### Search among crystals of space group P4mm that contain molybdenum for a given density

Target: density of 7.88 g/cm³, within 0.30 g/cm³, among 11 crystals of space group P4mm that contain molybdenum. Method PBEsol, program VASP, one candidate per run.

Candidates and their mean atomic masses, known in advance:

```
candidate,mean atomic mass (u)
AlNiRuMo,70.67
CuPtRuMo9,101.94
HfWMo2N2,97.04
TiIr3Ru3Mo,127.96
MnAl2Mo3,66.13
ZrHf2MoN4,75.02
W3MoO12,52.47
Ta3Mo3N4,88.67
WMoO6,46.97
TiCu2Mo,67.73
CoCuPtMo9,98.43
```

For crystals of space group P4mm that contain molybdenum, a higher mean atomic mass has mostly been found together with a higher density in earlier results. The next candidate was selected on this basis.

The search begins with TiCu2Mo, which gives 8.23 g/cm³. This is too high, so a crystal with a lower mean atomic mass is taken next: W3MoO12, with 52.47 u. It gives 6.25 g/cm³. By the linear estimate, the mean atomic mass should be about 65.03 u. Nearest among the remaining crystals: MnAl2Mo3, 66.13 u, giving 7.69 g/cm³. The crystal sought is therefore this one. No further candidates were examined.